Among 9 films with (11-20) faces that contain tellurium, we look for one with an ionisation energy of 5.432 eV, within 0.030 eV, calculating the ionisation energy with LDA in SIESTA for one candidate at a time. Structural relaxation was carried out separately, with r2SCAN, ahead of these calculations. The band gap of each candidate is known from earlier calculations and is listed below.

| candidate | crystal structure | film | band gap (eV) |
|---|---|---|---|
| ZnCd4Te4Se(11-20) | R3m | 6.7 Å | 1.546 |
| SnPb4TeS4(11-20) | R3m | 4.2 Å | 1.303 |
| Ge4SnTe4Se(11-20) | R3m | 4.2 Å | 0.878 |
| ZnCdTe2(11-20) | P3m1 | 13.3 Å | 1.451 |
| CdHg2Te3(11-20) | P3m1 | 6.9 Å | 1.150 |
| MgZn2Cd2Te5(11-20) | R3m | 8.9 Å | 1.788 |
| MgHgTe2(11-20) | R3m | 9.2 Å | 1.480 |
| MgZnCd3Te5(11-20) | R3m | 4.5 Å | 2.361 |
| Pb2TeS(11-20) | R-3m | 8.9 Å | 1.081 |

Earlier work on films with (11-20) faces that contain tellurium shows that their band gap and ionisation energy mostly rise together: a larger band gap tends to mean a higher ionisation energy. This informs our choice.

Calculating Pb2TeS(11-20) first, we find an ionisation energy of 4.764 eV. This is too low, so we turn to a crystal with a larger band gap: MgZn2Cd2Te5(11-20), whose band gap is 1.788 eV. It gives 5.507 eV. From a linear estimate based on the last two results, the target corresponds to a band gap near 1.717 eV. The closest remaining candidate is ZnCd4Te4Se(11-20) (1.546 eV), which yields 5.560 eV. ZnCd4Te4Se(11-20) does not follow the rule of thumb: its result lies further from the target, so the band gap is not the whole story. The search continues. Being above the target, this calls for a candidate with a smaller band gap. ZnCdTe2(11-20), at 1.451 eV, gives 5.438 eV. The result falls within the tolerance, so this is the crystal the search was after.